**Which of the crystals of two elements has the required minimum optical phonon frequency**

Target: a minimum optical phonon frequency of 76.0 cm⁻¹, within 5.0 cm⁻¹. Candidates: 10 crystals of two elements. Method: PET-OMAD-S in UPET, one crystal per run.

The table below lists the bulk modulus of each candidate, taken from earlier calculations.

```
candidate,structure,bulk modulus (GPa)
AlSb,wurtzite,52.3
AlNi,R-3m,137.2
NbW4,R-3m,265.0
CdO,P4_2/mnm,91.5
TaMo5,P2/m,246.5
Ir2P,antifluorite,290.3
TaW3,Cmmm,262.3
LuAl2,cubic Laves,85.1
Ta5Mo,Cmmm,189.0
Sc5Nb,Pmm2,63.9
```

In earlier results for crystals of two elements, candidates with a higher bulk modulus mostly showed a higher minimum optical phonon frequency. That trend guides the selection here.

1. We start with CdO. It gives 29.6 cm⁻¹.
2. That is below the target, so the next candidate should have a higher bulk modulus: Ta5Mo, whose bulk modulus is 189.0 GPa. It gives 77.5 cm⁻¹.

This crystal meets the target of 76.0 cm⁻¹ within the tolerance, so it is the one we were looking for, found after two runs.